Which of 14 crystals that contain gallium has a band gap of 1.49 eV, within 0.10 eV? To answer this, we run optB86b-vdW calculations in VASP, one candidate at a time. The calculations use crystal structures that we relax beforehand with r2SCAN.

For every candidate, the mean atomic mass is already known. The table shows these values.

```
candidate            mean atomic mass (u)
CaGaGeH (P3m1)                       45.9
GaIn3Te3Se (Immm)                   109.5
ZnAlGaS4 (I-4)                       41.5
NaMgGaO3 (C2/c)                      27.5
LaGa2 (Imma)                         92.8
AlGa3P4 (R3m)                        45.0
AlGaIn2Te3Se (Immm)                  98.5
Al3Ga5As8 (Cm)                       64.3
Ga3AlAs4 (I-42m)                     67.0
Nb6AlGa (Pm-3)                       81.8
ScGa3O6 (Cm)                         35.0
ScAlGa2N4 (P3m1)                     33.4
Ga2Ag9Sn (P-3m1)                    102.4
Ga4Br7 (R-3m)                        76.2
```

To choose the next candidate, I rely on earlier results for crystals that contain gallium: those with a higher mean atomic mass mostly have a smaller band gap. We begin the search with ScAlGa2N4. Its band gap comes out as 2.60 eV. This is above the target, so we pick a crystal with a higher mean atomic mass next: Al3Ga5As8, with a mean atomic mass of 64.3 u. It gives 0.79 eV. From a linear estimate based on the last two results, we expect the target near a mean atomic mass of 52.3 u. The nearest remaining candidate is CaGaGeH, at 45.9 u, which yields 0.46 eV. Instead of approaching the target, the result for CaGaGeH moves away from it. So the mean atomic mass is only part of the picture, and we carry on. With the result below the target, we turn to a lower mean atomic mass. The candidate ScGa3O6 has a mean atomic mass of 35.0 u and gives 2.83 eV. We fit a straight line to the last two results and obtain a mean atomic mass of about 41.2 u for the target. The closest remaining candidate, ZnAlGaS4 with 41.5 u, gives 2.89 eV. Against the rule of thumb, ZnAlGaS4 takes us further from the target. The mean atomic mass alone does not decide the outcome, and we go on. To bring the result down, we look for a crystal with a higher mean atomic mass. AlGa3P4, at 45.0 u, gives 1.56 eV. This matches 1.49 eV within the tolerance, so the search ends here after six runs.